### The minimum direct gap of crystals of 5 elements: a search for a target value

The task is to find, among 9 crystals of 5 elements, one whose minimum direct gap equals 7.589 eV within 0.200 eV. Calculations with r2SCAN0 in VASP 6.6.1 are done one candidate at a time. Before these calculations, all structures were relaxed with r2SCAN. The table gives the mean atomic mass of each candidate. These values are known in advance.

```
candidate     structure  mean atomic mass (u)
LaLuScAlO6           R3                    48
LuScAlInO6           R3                    46
Cd2Ag4GeSnS8         Pm                    69
BaNaTiBiO6        F-43m                    51
HfCu2HgSeS3          Cm                    85
CuAgHgSnTe4         I-4                   125
LuYScAlO6            R3                    43
ZnCu2SnSe3S          P1                    73
Cu2HgSnSeS3          Cm                    78
```

Earlier results for crystals of 5 elements show a pattern. Those with a higher mean atomic mass mostly have a smaller minimum direct gap. This guides the choice of candidates.

First, Cu2HgSnSeS3 is calculated. Its minimum direct gap is 1.405 eV.

This is too low. The next candidate should have a lower mean atomic mass. We take LuYScAlO6, with a mean atomic mass of 43 u. It gives 7.476 eV.

The search is complete after two runs. This is the crystal sought.